Picking a crystal by its electronic permittivity from crystals that contain phosphorus

In this exercise I search 14 crystals that contain phosphorus for an electronic permittivity of 2.6, within 0.3, calculating one candidate at a time with PBE in the unnamed plane-wave code.

Here is the minimum direct gap of each candidate, as known from previous calculations.

| candidate | minimum direct gap (eV) |
|---|---|
| LiZnPS4 (I-4) | 3.02 |
| Al2GaInP4 (P-4m2) | 1.65 |
| BPO4 (I-4) | 7.40 |
| AlGa5P6 (P3m1) | 1.37 |
| Al2AsP (R3m) | 2.12 |
| BP (R-3m) | 2.43 |
| AlGa2P3 (Imm2) | 1.97 |
| Al3BP4 (P-43m) | 1.32 |
| MgGeP2 (Pna2_1) | 1.59 |
| Al3As2P (P3m1) | 2.03 |
| Al2InAs2P (Imm2) | 1.31 |
| BaSnP2O8 (C2/m) | 3.79 |
| ScPS4 (I-4) | 1.61 |
| SnPN3 (Amm2) | 1.36 |

Earlier results for crystals that contain phosphorus show that those with a larger minimum direct gap mostly have a lower electronic permittivity. I use this to choose the next candidate.

1. I begin the search with MgGeP2 and obtain 9.4.
2. The result is above the target. I therefore choose BaSnP2O8, with a larger minimum direct gap of 3.79 eV, and get 3.0.
3. Too high. The next candidate should have a larger minimum direct gap, so I pick BPO4 (7.40 eV), which gives 2.6.

With this result I have found the crystal I was looking for.